Screening crystals that contain calcium by mean nearest-neighbour distance

The task: find, among 15 crystals that contain calcium, a crystal whose mean nearest-neighbour distance is 2.854 Å, within 0.030 Å. Each candidate gets its own MACE-MPA-0 calculation in MACE. For each candidate, the table gives the known mean atomic mass.

```
candidate	mean atomic mass (u)
Ba3CaN2O (P4/mmm)	71
CaAl2Ga2 (Imm2)	47
CaZrO3 (Cm)	36
Ca2MgSe3 (Immm)	57
CaTi2PbO6 (I4mm)	44
SrCaTe2 (P4/mmm)	96
SrCaZrSnO6 (P4/mmm)	43
Ca6SnPbO2 (Fm-3m)	60
Ca2TiRuO6 (Pmm2)	33
Ca3NbAs2C (P-6m2)	54
CaCdCoAs2 (I-4m2)	72
CaRh2 (cubic Laves)	82
CaZnO2 (Cm)	34
CaNbO3 (cubic perovskite)	36
SrCaMg2O8 (P-1)	25
```

The choice follows a trend seen in earlier results for crystals that contain calcium. Those with a higher mean atomic mass mostly have a larger mean nearest-neighbour distance.

We start with Ca2TiRuO6, whose mean nearest-neighbour distance comes out at 2.032 Å. The result falls short, so we pick CaCdCoAs2, whose mean atomic mass is higher at 72 u. We obtain 2.734 Å. Linear estimate: a mean atomic mass of about 79 u. Among the remaining crystals, CaRh2 (82 u) comes nearest, and its result is 2.840 Å. This crystal meets the requirement, and we end the search.